### Which biaxial strain in the (0001) plane gives ScInN2 (R-3m) the band gap we want?

For ScInN2 (R-3m), the aim is a band gap of 2.09 eV, within 0.01 eV. The question is what biaxial strain in the (0001) plane gets there, and r2SCAN calculations in the unnamed plane-wave code answer it. These values rest on structures that had already been relaxed with a different method, PBEsol. Here the choice is restricted: a run can be set up at -2.4, -1.6, -0.8 and 0 %, but nowhere else.

At 0 %, the starting point, the result is 2.31 eV. With the first run at a limit of the range and its value too high, the remaining candidates all lie on one side. Trying -1.6 % next gives 2.17 eV.

A straight line through the last two runs reaches the target at about -2.51 %. The nearest available setting is -2.4 %, which gives 2.09 eV. This lands close enough to the target of 2.09 eV, and the search stops there.

All the runs mentioned so far appear in the table below, listed in the order in which they were made.

| strain (%) | band gap (eV) |
|---|---|
| 0 | 2.31 |
| -1.6 | 2.17 |
| -2.4 | 2.09 |